**Finding a crystal with a chosen formation energy among crystals of space group P-3m1**

We have 15 crystals of space group P-3m1 and want the one whose formation energy is 0.321 eV/atom, give or take 0.050 eV/atom. Each candidate is calculated separately with PBEsol in GPAW.

For each candidate the mean atomic mass is already available:

| candidate | mean atomic mass (u) |
|---|---|
| Sc2O3 | 27.58 |
| Hf3Zn2Au | 143.87 |
| Cd3Pd2 | 110.01 |
| PdPtTe2 | 139.18 |
| In2CuCl3 | 66.59 |
| ZrTa2N3 | 82.52 |
| ZrTaN2 | 75.05 |
| IrRu | 146.64 |
| In2BSb3 | 100.95 |
| Mg2SnS3 | 43.92 |
| AlCu2Ag | 65.49 |
| Nb2MoN3 | 53.96 |
| BaSrPt2P2 | 112.84 |
| YNbBe2Si2 | 42.67 |
| ZrTa2B3 | 80.93 |

Among crystals of space group P-3m1, a higher mean atomic mass has mostly gone together with a higher formation energy in earlier results, and we can use that to pick candidates.

The first candidate is In2CuCl3, and its formation energy comes out at -0.581 eV/atom. To bring the value up, the next candidate needs a higher mean atomic mass. That is In2BSb3, with 100.95 u, which gives 0.339 eV/atom. So this crystal is the one, found after two runs.